The task is to find, among 11 crystals that contain aluminium, a crystal whose refractive index is 2.405 within 0.040. Each candidate is computed in turn with r2SCAN in the unnamed plane-wave code. The minimum direct gap of each candidate is known from earlier calculations and is listed in the table below.

| candidate | minimum direct gap (eV) |
|---|---|
| LiAlS2 (P6_3/mmc) | 2.84 |
| Sc3AlBN5 (Cm) | 1.59 |
| ScAlN2 (C2/m) | 1.61 |
| NaMg2AlTe4 (I-42m) | 2.87 |
| K2NaAlF6 (Fm-3m) | 8.19 |
| Al3CuAs2Se2 (P-4m2) | 1.39 |
| CaAlAsO (P6_3mc) | 2.96 |
| Al5InAs6 (P31m) | 2.01 |
| AlGaO3 (R3c) | 4.90 |
| NbAl2SbO8 (Cm) | 3.97 |
| Al2O3 (R-3c) | 7.14 |

For crystals that contain aluminium, a larger minimum direct gap mostly goes with a lower refractive index, as earlier results show. We use this to choose.

For Al3CuAs2Se2, the first candidate, the result is 2.754. Too high, then. Next is CaAlAsO, whose minimum direct gap of 2.96 eV is larger, and it yields 2.407. This is the crystal we were looking for, so the search ends.